Determination of the shear strain between [11-20] and [1-100] at which Al2GaN3 (P3m1) attains a target band gap

The aim was to find the shear strain between [11-20] and [1-100] for which the band gap of Al2GaN3 (P3m1) equals 2.69 eV to within 0.01 eV. To this end, PBE calculations were run with GPAW 26.7.0. Calculations can be performed only at the following settings: 0, +1.5, +3 and +4.5 %.

At 0 %, a value of 2.75 eV was obtained in the first run.

A value above the target was obtained in the first run, which used a setting at one end of the range. The search is therefore continued on the one remaining side, with +1.5 %. The result is 2.69 eV.

The target of 2.69 eV is thus met within the tolerance, and the search is ended after two runs.